The target is a density of 15.7 g/cm³, with a tolerance of 0.3 g/cm³, and the candidates are 12 crystals of space group Pmmm that contain platinum. Their density is calculated one by one with SevenNet-l3i5 in SevenNet.

For all candidates the mean atomic mass is available in advance, as shown below.

| candidate | mean atomic mass (u) |
|---|---|
| CoNiPt2 | 126.9 |
| AlCuAgPt | 98.4 |
| GaCuAgPt | 109.1 |
| FePt3 | 160.3 |
| NiPtW2 | 155.4 |
| FeCoNi4Pt2 | 92.5 |
| Al7Co4Pt | 51.6 |
| AlCo2Pt | 85.0 |
| MnFeCoPt | 91.2 |
| InCuAgPt | 120.3 |
| Ti2CoCu2Pt2Ru | 96.6 |
| MnNi2Pt | 91.9 |

Among crystals of space group Pmmm that contain platinum, earlier results show that those with a higher mean atomic mass mostly also have a higher density. This trend guided the choice of candidates.

The first candidate is NiPtW2, and its density comes out as 17.6 g/cm³. The value exceeds the target, and the search therefore moves to a lower mean atomic mass. For CoNiPt2, with a mean atomic mass of 126.9 u, the result is 15.7 g/cm³. This crystal is therefore the one that was sought, found after two runs.